The task is to find the biaxial strain in the (001) plane at which K2SiPbTe4 (C2/m) has a mean nearest-neighbour distance of 3.040 Å, to within 0.001 Å, using calculations with MACE-MPA-0 in MACE 0.3.16. Keep in mind that runs are available only at -1.5, -0.75, 0, +0.75 and +1.5 %, so the answer has to be one of these values.

We begin with a run at −0.75 %, which gives 3.021 Å. Since the value is too low and stretching a crystal usually moves its atoms apart, there is no need to test settings on the other side. The next run, at +0.75 %, produces 3.036 Å. Fitting a straight line through the last two runs, we expect the target at about +1.15 %, so the next run is at +1.5 %, the nearest possible setting. It gives 3.040 Å. This meets the target of 3.040 Å within the tolerance, and the search is complete.